**The effective hole mass across crystals of four elements: finding a match**

We search 10 crystals of four elements for an effective hole mass of 0.431 mₑ, allowing a deviation of 0.050 mₑ. The calculations, one candidate at a time, use optB88-vdW in SIESTA. The crystal structures used here had been relaxed beforehand with PBEsol.

Earlier calculations already give the minimum direct gap for each candidate, as listed in the following table.

```
candidate	structure	minimum direct gap (eV)
AlGa3In2N6	P31m	1.4
BaSrZr2O6	Amm2	3.5
La2ZnSiO6	P4/mmm	1.7
Ba2MgHgO4	P4/mmm	1.4
ZrHf2Si3N8	P1	2.7
LiInH2F2	R3m	2.8
Sr2ZrHfO6	I4/m	4.0
MgZn3Se2S2	P3m1	1.8
ZrTi2Pb3O9	P4mm	2.1
Sc2Ge2Te3Se2	Cm	1.1
```

We can guide the search with a trend seen in earlier results for crystals of four elements: where the minimum direct gap is larger, the effective hole mass is mostly larger as well. As a first candidate we take LiInH2F2, which gives 0.861 mₑ. Because the value is above the target, we look for a smaller minimum direct gap and take ZrTi2Pb3O9 (2.1 eV). Its result is 0.518 mₑ. A straight line through the last two results puts the target at a minimum direct gap of about 1.9 eV. Nearest remaining: MgZn3Se2S2 (1.8 eV), which gives 0.441 mₑ. This crystal is therefore the one we were looking for, and the search ends here.